Which of 11 crystals that contain bromine has an elastic constant C11 of 45.21 GPa, within 4.00 GPa? We calculate the elastic constant C11 for one candidate at a time, with PBEsol in VASP. Earlier calculations give the mean nearest-neighbour distance of each candidate. The table below lists them.

```
candidate                   mean nearest-neighbour distance (Å)
Cs2SnBr4Cl2 (I4/mmm)                                     2.8221
Mg2PBr (P-6m2)                                           2.6466
CsPbBr3 (cubic perovskite)                               3.1785
Co2BrN (P-4m2)                                           1.9592
NaAgBr2 (P4/mmm)                                         2.8815
Ca2BrN (R-3m)                                            2.5932
Tl3IBr2 (P-6m2)                                          3.3089
La2Br3F3 (P-6)                                           2.6974
K2IBrO6 (R3m)                                            1.9796
Rb3BrCl2 (P-3m1)                                         3.3045
Rb2Mg2I3Br3 (P-6m2)                                      2.9808
```

Earlier results for crystals that contain bromine show a pattern. Those with a larger mean nearest-neighbour distance mostly have a lower elastic constant C11. We use this to choose the next candidate. First we calculate Tl3IBr2. Its elastic constant C11 is 21.57 GPa. This is too low. So we pick a crystal with a smaller mean nearest-neighbour distance: CsPbBr3, with 3.1785 Å. It gives 51.25 GPa. The straight line through the last two results reaches the target at a mean nearest-neighbour distance of about 3.2050 Å, and Rb3BrCl2 (3.3045 Å) is closest among those left. It gives 25.74 GPa. The search is over, and it found nothing. By the results and the search rule, the mean nearest-neighbour distance of the wanted crystal should be between 3.1785 Å and 3.3045 Å. No untried candidate has a value there. The best result was that of CsPbBr3, which gave 51.25 GPa.